Choosing from crystals of space group P3m1 by band gap

The target is a band gap of 1.43 eV, within 0.06 eV, among 10 crystals of space group P3m1. Each candidate's band gap is calculated in turn with PBE+D3(BJ) in CP2K. Structure relaxation was done earlier, with PBE.

Below is the mean atomic mass of each candidate, which is already known.

```
candidate     mean atomic mass (u)
AlGa2As3                     65.20
Mg2Zn4Se5S                   61.42
AlGa2P3                      43.23
Al2AsP                       39.96
Mg2Zn3CdSe5S                 65.34
ZnCd2S3                      64.40
Mg2ZnCd3Se5S                 73.18
BaAl2SiPb                    85.32
AlGa2N3                      34.74
ZnS                          48.72
```

In earlier results for crystals of space group P3m1, the band gap was mostly smaller where the mean atomic mass was higher. I took this as the guide for the search. Mg2Zn3CdSe5S comes first. The calculation gives 1.04 eV. Below the target. Mg2Zn4Se5S has a lower mean atomic mass, 61.42 u, and gives 1.43 eV. So this crystal is the one that was wanted, and no further candidates need to be checked.